This search looks for an ionisation energy of 4.92 eV, within 0.08 eV, among 11 films that contain magnesium. Each candidate is calculated in turn, using PBE+D3 in CP2K. Structure relaxation was done with PBEsol prior to the calculations listed here.

The table lists the band gap of each candidate from earlier calculations.

```
candidate          crystal structure                     film  band gap (eV)
MgZn5O6(10-10)                  P31m                   14.6 Å            1.4
Mg2ZnO3(11-20)                 P-3m1                    6.0 Å            1.2
MgSiN2(100)                   Pna2_1                    5.3 Å            2.4
Mg2SiSnN4(100)                   I-4                    4.7 Å            0.8
CaMg3Zn2O6(10-10)                  –  10 Å, Ca at the surface            0.6
MgGeAsP(11-20)                   R3m                    8.0 Å            0.4
MgZnO2(010)                       Cm                    6.5 Å            2.1
Mg5Zn2O7(001)                   C2/m                   13.2 Å            2.0
MgSiO3(001)                     C2/c                    9.8 Å            2.9
MgZnSe2(11-20)                     –   8 Å, Se at the surface            2.3
MgZn3O4(11-20)                  P3m1                    8.1 Å            1.7
```

In earlier results for films that contain magnesium, the band gap and the ionisation energy mostly rise together. A larger band gap points to a higher ionisation energy. This guides the search. First candidate: Mg5Zn2O7(001). Result: 4.37 eV. Below the target, so we move to a larger band gap. MgSiN2(100) has 2.4 eV and gives 4.92 eV. This is the crystal the search looked for.